We sought to identify which of 13 crystals of space group R3 has a minimum direct gap of 1.962 eV, to within 0.100 eV, by calculating the minimum direct gap of one candidate at a time with RPBE in SIESTA. All calculations were carried out on structures relaxed beforehand with PBE.

The candidates and their known mean atomic masses are listed in the table below.

| candidate | mean atomic mass (u) |
|---|---|
| Mg2GeSnO6 | 33.59 |
| Li7BiO6 | 25.25 |
| LaYCr2O6 | 42.78 |
| Al2GaInO6 | 33.45 |
| ScIn3O6 | 48.54 |
| Li7SbO6 | 19.02 |
| ScAl2GaO6 | 26.46 |
| Al3GaO6 | 24.67 |
| Li7TaO6 | 23.25 |
| Zn2GeSnO6 | 41.81 |
| GaIn3O6 | 51.02 |
| Li7NbO6 | 16.96 |
| Li2TiWO6 | 34.16 |

Among crystals of space group R3, earlier results show that a higher mean atomic mass generally goes with a smaller minimum direct gap. This trend guided the choice of candidates.

Li7NbO6 was calculated first, with a minimum direct gap of 3.930 eV.

To lower the value, a candidate with a higher mean atomic mass was selected. Li2TiWO6, with 34.16 u, gave 2.953 eV.

The result lies above the target. The next candidate, LaYCr2O6, has a higher mean atomic mass (42.78 u) and gave 1.585 eV.

A linear estimate based on the two latest results puts the target near a mean atomic mass of 40.40 u. The nearest remaining candidate is Zn2GeSnO6, with 41.81 u, which yielded 1.895 eV.

As the value lies within the tolerance, this is the crystal sought, found after four runs.